Value of the share of Sn replaced by Si for a chosen density in Sn (I4_1/amd)

The task is to find the share of Sn replaced by Si at which Sn (I4_1/amd) has a density of 7.44 g/cm³, within 0.20 g/cm³, using PBEsol in VASP. Calculations are available only at the following settings: 0, 33.3, 66.7, 83.3 and 100 %.

The run at 83.3 % comes first and gives 4.14 g/cm³. The value is too low. With only one run the direction is unknown, so a second run follows at 66.7 %, giving 5.05 g/cm³. A straight line through the two latest runs gives about 23 %. Rounded to the nearest setting, 33.3 %, the run yields 6.41 g/cm³. By a linear estimate, the target lies at about 8 %. The next run uses the nearest available setting, 0 %, and gives 7.33 g/cm³. With this value inside the tolerance, the search is complete after four runs.